Crystals of space group I-4m2: looking for a suitable degree of spin polarisation near the Fermi level

Among 9 crystals of space group I-4m2, the aim was to find one whose degree of spin polarisation near the Fermi level is 71 %, give or take 2 %. Each candidate was calculated in turn with PBE, using FLEUR.

The mean atomic mass of each candidate, which was already available, is shown in the table that follows.

```
candidate   mean atomic mass (u)
FeCoPt2                   126.23
FeCoPd2                    81.90
Sr2MnReBi4                156.54
TiNbO4                     34.13
MnFePd2                    80.91
MnFePt2                   125.24
BaMnIrAs2                 106.87
FeCoNi2                    58.04
Sr2MnRePb4                155.65
```

Among crystals of space group I-4m2, a higher mean atomic mass usually goes with a lower degree of spin polarisation near the Fermi level, at least in earlier results. That steered which candidates I picked.

The search began with Sr2MnReBi4, giving 15 %. Too low, so I moved to a crystal with a lower mean atomic mass, namely MnFePd2 (80.91 u), which gave 46 %. Since the result is below the target, I picked TiNbO4, whose mean atomic mass is lower, at 34.13 u. It came out at 71 %. With 71 %, TiNbO4 is within range of 71 %, which ended the search after three runs.